We seek the share of Hf replaced by Zr that brings the band gap of HfO2 (P4_2/nmc) to 6.0 eV. The tolerance is 0.1 eV. Calculations use TASK in GPAW 26.7.0. We used structures relaxed with r2SCAN. Calculations are available only at 0, 25, 50 and 100 %.

The search begins at 50 %, with a result of 5.5 eV. The result is too low. To find the direction, we run at 25 % and obtain 5.7 eV. The value moved the right way but not far enough. Going on to 0 % gives 6.0 eV. It matches the target of 6.0 eV within the tolerance. No further runs are needed.